# Search among point defects in crystals that contain aluminium for a target maximum gap near the Fermi level

Which of 10 point defects in crystals that contain aluminium has a maximum gap near the Fermi level of 2.00 eV, within 0.06 eV? Candidates are run in turn with HSE06 in the unnamed code.

Table of distances to the site's neighbours for all candidates, taken from earlier calculations:

| candidate | crystal structure | defect | mean distance to neighbours (Å) |
|---|---|---|---|
| AlAgS2 | P3m1 | 12.5% Te | 2.6326 |
| Zn3Al2Se6 | R3 | 8.33% In | 2.7563 |
| Al4Bi2O9 | Pbam | Sb-doped, cell of 30 atoms | 2.1002 |
| Al3InBAs5 | R3m | Ga-doped, cell of 40 atoms | 2.4190 |
| AlGaCu2S4 | I-42m | 6.25% Zn | 2.3445 |
| AlSiP3 | Pnma | As-doped, cell of 40 atoms | 2.3478 |
| AlN | wurtzite | Mn-doped, cell of 72 atoms | 1.9620 |
| Al4In3As7 | R3m | Si-doped, cell of 42 atoms | 2.4561 |
| Mg2AlAgS4 | I-42m | Cu-doped, cell of 40 atoms | 2.3343 |
| AlAs | zinc blende | 12.5% Bi | 2.6244 |

Guiding rule, from earlier results for point defects in crystals that contain aluminium: the distance to the site's neighbours and the maximum gap near the Fermi level mostly move in opposite directions, so a larger distance to the site's neighbours points to a smaller maximum gap near the Fermi level. Run 1: Ga-doped Al3InBAs5, 0.50 eV. This is too low, so a crystal with a smaller distance to the site's neighbours is next: Sb-doped Al4Bi2O9, with 2.1002 Å. It gives 4.01 eV. A straight line through the two latest points meets the target near a distance to the site's neighbours of 2.2828 Å, so Cu-doped Mg2AlAgS4 (2.3343 Å) is chosen. Result: 2.33 eV. By a linear estimate the target corresponds to a distance to the site's neighbours of about 2.3803 Å. The nearest remaining candidate, As-doped AlSiP3 (2.3478 Å), gives 0.82 eV. Too low. Moving to a smaller distance to the site's neighbours, AlGaCu2S4 with 6.25% Zn (2.3445 Å) is calculated and yields 2.02 eV. That matches the target of 2.00 eV, so this crystal is the one sought. The search is complete after five runs.